**Screening crystals of the WC type by maximum zone-centre phonon frequency without LO shift**

Which of 9 crystals of the WC type has a maximum zone-centre phonon frequency without LO shift of 465.4 cm⁻¹, within 9.0 cm⁻¹? We calculate the maximum zone-centre phonon frequency without LO shift one candidate at a time with PET-OMAD-S in UPET.

For each candidate, the table gives the mean nearest-neighbour distance known from earlier calculations.

```
candidate,mean nearest-neighbour distance (Å)
MgBi,3.10
LiPt,2.62
CuRu,2.60
WN,2.19
AlCu,2.57
WSi,2.51
IrRu,2.66
ZrHf,3.12
TaP,2.52
```

We let earlier results guide the choice: for crystals of the WC type, the maximum zone-centre phonon frequency without LO shift is mostly lower where the mean nearest-neighbour distance is larger. A first calculation for TaP yields 371.6 cm⁻¹. We need a smaller mean nearest-neighbour distance and take WN, with 2.19 Å. It returns 471.4 cm⁻¹. The result satisfies the target 465.4 cm⁻¹, so the search ends here. It takes two runs.